It was to be determined at which biaxial strain in its plane the mean nearest-neighbour distance of PdPtSe2S2 (single layer) comes to 2.2973 Å within 0.0010 Å. Calculations were performed with GPAW at the PBE level. No runs can be carried out except at -0.8, 0, +0.8 and +1.6 %.

At 0 %, a value of 2.3037 Å was obtained in the first run.

A value that is too high has been obtained up to this point. Since stretching a crystal usually moves its atoms apart, the setting −0.8 % is selected next, and the result is 2.2978 Å. The target of 2.2973 Å is thus met within the tolerance, and the search is ended after two runs.